The task is to pick from 14 crystals that contain titanium the one whose density of states near the Fermi level comes within 0.04 states/eV per atom of 0.86 states/eV per atom. Calculations with PBEsol in Quantum ESPRESSO are run for one candidate at a time. For each candidate, the mean nearest-neighbour distance has been calculated before, and we gather these values in the table below.

| candidate | mean nearest-neighbour distance (Å) |
|---|---|
| ZrHfTi2N4 (P4mm) | 2.10 |
| Hf2TiC2N (P-3m1) | 2.23 |
| Ti2VC3 (I4/mmm) | 2.09 |
| ZrTiC2 (P4/mmm) | 2.24 |
| TiCrN2 (R-3m) | 2.06 |
| TiSeSN2 (I-4m2) | 2.07 |
| Ti2CuRu (P4mm) | 2.56 |
| TiTaAl3Co3 (Pmm2) | 2.56 |
| La2TiAlSe6 (Fm-3m) | 2.63 |
| TiWN (P4/nmm) | 2.13 |
| ZrTi2PdSi4 (Pmmm) | 2.61 |
| TiTa2Al (P4/mmm) | 2.80 |
| TiCu2AgW (I4mm) | 2.67 |
| HfTi5Ga4 (P4/m) | 2.59 |

Earlier results for crystals that contain titanium show that those with a larger mean nearest-neighbour distance mostly have a higher density of states near the Fermi level, and we use this to guide the choice among the candidates. First we calculate TiSeSN2 and obtain a density of states near the Fermi level of 0.60 states/eV per atom. The value lies below the target, so the next candidate should have a larger mean nearest-neighbour distance. We take ZrTiC2, with 2.24 Å, and obtain 0.16 states/eV per atom. This time the rule of thumb fails: ZrTiC2 lies further from the target than before, so the mean nearest-neighbour distance cannot be all that counts. The search continues. Since the result is too low, we choose TiCu2AgW, whose mean nearest-neighbour distance of 2.67 Å is larger. The calculation gives 0.86 states/eV per atom. This crystal is therefore the one we were looking for.